The pressure is varied until the calculated density of ZrNbCN (P4/mmm) comes within 0.02 g/cm³ of 7.98 g/cm³. All runs use PBEsol in GPAW. No settings other than 0, 4, 8, 12 and 16 GPa are accessible to calculation.

At 0 GPa, the first run yields 7.67 g/cm³. At this stage the result was too low. It is known that pressure raises the density. Accordingly, the search moved to 8 GPa, where the calculated value was 7.87 g/cm³. A linear estimate from the last two runs places the target near 12.4 GPa. The closest available setting is 12 GPa, which gives 7.97 g/cm³. With 7.97 g/cm³ at 12 GPa, the target is met after three runs.